We search among 10 crystals of space group C2/m for one with a longitudinal speed of sound of 4.022 km/s within 0.100 km/s, computing one candidate at a time with r2SCAN in the unnamed plane-wave code.

Each candidate comes with a known mean atomic mass, as listed here:

| candidate | mean atomic mass (u) |
|---|---|
| Mg6TeSe5 | 55.69 |
| Tl2CuAuO2 | 116.88 |
| GdGa3O6 | 46.24 |
| Hf2Nb4C3 | 84.96 |
| MoP2 | 52.63 |
| CdPbS2 | 95.93 |
| GeSn3O8 | 46.40 |
| Ca6Ge2SO | 43.38 |
| HfZn3AlGa2 | 77.29 |
| NbO2 | 41.63 |

Among crystals of space group C2/m, a higher mean atomic mass has mostly gone together with a lower longitudinal speed of sound in earlier results, and the search makes use of this.

For GeSn3O8, the first candidate, we obtain a longitudinal speed of sound of 7.256 km/s. Since the result is too high, we go to a higher mean atomic mass: Hf2Nb4C3, at 84.96 u, gives 6.042 km/s. To lower the result, we pick Tl2CuAuO2, whose mean atomic mass is higher at 116.88 u. The calculation gives 1.788 km/s. A straight line through the two latest results points to a mean atomic mass near 100.12 u. Of the candidates left, CdPbS2 (95.93 u) fits best. It gives 3.886 km/s. After four runs, we stop the search. Judging from the results and the rule that guides the search, the wanted crystal has a mean atomic mass between 84.96 u and 95.93 u. No remaining candidate has a mean atomic mass in this interval. Of the computed crystals, CdPbS2 comes closest, with 3.886 km/s.